At which pressure does the lattice parameter a of W3MoO12 (I4mm) reach 7.4338 Å? We allow a tolerance of 0.0050 Å and find the answer with HSE06 calculations in VASP. Only the following settings are open to us for calculations: 0, 3, 6, 9 and 12 GPa. Any answer must come from one of these.

Our first calculation is at 0 GPa, and the result is 7.4679 Å. The value so far is too high. We know that pressure usually shortens the lattice parameters, so the next setting should lie on the side this points to. We try 6 GPa, which gives 7.4197 Å. A linear estimate from the last two runs puts the target at about 4.2 GPa. The nearest setting we can use is 3 GPa, which gives 7.4446 Å. The search ends without a matching setting. The target of 7.4338 Å lies between the results for 3 GPa and 6 GPa, which are neighbouring settings, but neither result is within the tolerance. The closer of the two is 3 GPa, with 7.4446 Å. A straight line between the two results would reach the target at about 4.3 GPa.